This section seeks, among 11 indium-doped crystals, a crystal whose substitution energy equals 1.4 eV to within 0.1 eV, with each candidate calculated in turn using LDA as implemented in VASP. As a starting point, the table below collects the distance to the site's neighbours of each candidate, as obtained in earlier calculations.

```
candidate  crystal structure                      defect  mean distance to neighbours (Å)
Mg2ZnO3                 P3m1  In-doped, cell of 36 atoms                           2.1041
ZnCdSeS                 P3m1  In-doped, cell of 36 atoms                           2.5695
Al4CuPt                 I422  In-doped, cell of 24 atoms                           3.0139
ZnCd3S4                P-43m  In-doped, cell of 32 atoms                           2.5068
Al2AsP                  P3m1  In-doped, cell of 36 atoms                           2.5636
GaBP2                    R3m  In-doped, cell of 28 atoms                           2.3964
SnSiO4                  Cmmm  In-doped, cell of 24 atoms                           2.0860
ScZnAlO4                 R3m  In-doped, cell of 28 atoms                           2.1576
GaAlP2                    Cm  In-doped, cell of 32 atoms                           2.4862
Sn2TeSe                 R-3m  In-doped, cell of 28 atoms                           3.0259
SiGeO4                  Cmmm  In-doped, cell of 24 atoms                           2.0433
```

Among indium-doped crystals, a larger distance to the site's neighbours has mostly gone together with a lower substitution energy in earlier results, which provides a guide for the search.

The first candidate is In-doped SnSiO4, and its substitution energy is calculated to be 2.1 eV.

With the value too high, the next choice is In-doped ScZnAlO4, which has a larger distance to the site's neighbours of 2.1576 Å and gives 5.3 eV.

The result for In-doped ScZnAlO4 moved away from the target, contrary to the rule of thumb, which shows that the distance to the site's neighbours is not all that counts. The search nevertheless continues. Because the value exceeds the target, In-doped Sn2TeSe is tried next, since its distance to the site's neighbours of 3.0259 Å is larger. It returns 0.2 eV.

The result lies below the target, so the next candidate should have a smaller distance to the site's neighbours. This is In-doped Al2AsP, whose distance to the site's neighbours is 2.5636 Å, and it yields 0.7 eV.

Since this is too low, a crystal with a smaller distance to the site's neighbours is taken next: In-doped GaBP2, with a distance to the site's neighbours of 2.3964 Å, which gives 1.4 eV.

This is accordingly the crystal that the search set out to find.